Identifying a crystal with a set formation energy among crystals of space group C2/c

We seek, among 12 crystals of space group C2/c, a crystal whose formation energy equals −1.4503 eV/atom to within 0.1000 eV/atom. Each candidate is computed in turn with r2SCAN in the unnamed code. The mean atomic mass of each candidate is already known and listed below.

```json
[
  {"candidate": "Pb3TeSe2", "mean atomic mass (u)": 151.19},
  {"candidate": "Ta2O5", "mean atomic mass (u)": 63.13},
  {"candidate": "NaNbO3", "mean atomic mass (u)": 32.78},
  {"candidate": "Sn3TeSe2", "mean atomic mass (u)": 106.95},
  {"candidate": "MgH2SeO5", "mean atomic mass (u)": 20.59},
  {"candidate": "AgAuPt", "mean atomic mass (u)": 166.64},
  {"candidate": "FeSO4F", "mean atomic mass (u)": 24.41},
  {"candidate": "LuTaO4", "mean atomic mass (u)": 69.99},
  {"candidate": "YScGaN3", "mean atomic mass (u)": 40.93},
  {"candidate": "Ge3TeSe2", "mean atomic mass (u)": 83.91},
  {"candidate": "ScBiS2", "mean atomic mass (u)": 79.51},
  {"candidate": "CaO2", "mean atomic mass (u)": 24.03}
]
```

Among crystals of space group C2/c, a higher mean atomic mass has mostly gone with a higher formation energy in earlier results. The choice of candidates follows this trend.

First in line is LuTaO4, with a formation energy of −3.5248 eV/atom. Next is Pb3TeSe2, whose mean atomic mass of 151.19 u is higher. Its result is −0.6096 eV/atom. A lower mean atomic mass is needed, and Sn3TeSe2 (106.95 u) is calculated next, returning −0.3458 eV/atom. The result for Sn3TeSe2 moved away from the target, against the rule of thumb, so mean atomic mass is not the only factor. The search continues. Since the value is too high, ScBiS2 is tried next, having a lower mean atomic mass of 79.51 u. It yields −1.4461 eV/atom. With this, the crystal sought is found after four runs.